## Screening of crystals that contain cobalt by net spin moment per atom

The task is to identify which of 13 crystals that contain cobalt reaches a net spin moment per atom of 0.401 μB within 0.010 μB. Calculations with r2SCAN in GPAW treat one candidate at a time.

The following table reports the density of states near the Fermi level of each candidate from earlier calculations.

| candidate | structure | DOS within 0.2 eV of the Fermi level (states/eV per atom) |
|---|---|---|
| Co5RhMo2 | Amm2 | 0.6 |
| Co2Pd | CdI2 type | 0.8 |
| CoCu2PbSe4 | I-42m | 0.3 |
| Y3CoO6 | P-62m | 0.6 |
| ZnCo | CsCl type | 1.5 |
| AlCoAg | half-Heusler | 1.0 |
| AlCo | Pnma | 0.8 |
| InCoNiCu | F-43m | 0.6 |
| HfCo3P2 | P6/mmm | 0.6 |
| TiAl3Co3W | R-3m | 0.6 |
| Al3Co | P-3m1 | 0.4 |
| CoCu3 | P6_3/mmc | 0.7 |
| Al2Co | CdI2 type | 0.5 |

The choice of candidates is guided by earlier results for crystals that contain cobalt, in which a higher density of states near the Fermi level mostly coincides with a larger net spin moment per atom. The search starts with Co2Pd, whose net spin moment per atom comes out as 1.360 μB. This result is too high, so the next candidate has a lower density of states near the Fermi level: CoCu2PbSe4, with 0.3 states/eV per atom. It gives 0.324 μB. The last two results, joined by a straight line, point to a density of states near the Fermi level of about 0.3 states/eV per atom. Al3Co, with 0.4 states/eV per atom, is the closest remaining candidate and gives 0.205 μB. Contrary to the rule of thumb, Al3Co lies further from the target than the previous candidate. Other factors besides the density of states near the Fermi level evidently matter, and the search goes on. To raise the value, the next candidate is Y3CoO6, with a higher density of states near the Fermi level of 0.6 states/eV per atom. Its result is 0.400 μB. The crystal therefore meets the requirement, and no further candidate is examined.